# Finding the strain along [001] under uniaxial stress that sets the volume per atom of Zn5Se2S3 (Cm)

We ask at which strain along [001] under uniaxial stress the volume per atom of Zn5Se2S3 (Cm) reaches 20.809 Å³, within 0.020 Å³. PET-MAD-S 1.6 calculations in UPET answer this. Calculations are available only at 0, +1, +2 and +3 %.

Run one uses +3 % and gives 21.135 Å³. Because stretching a crystal usually gives it more volume, a result that is too high points to +2 %. That setting gives 21.018 Å³. A linear estimate from the last two runs gives about +0.2 %. We run at 0 %, the closest setting, and obtain 20.798 Å³. The result lies within the tolerance. The search ends after three runs.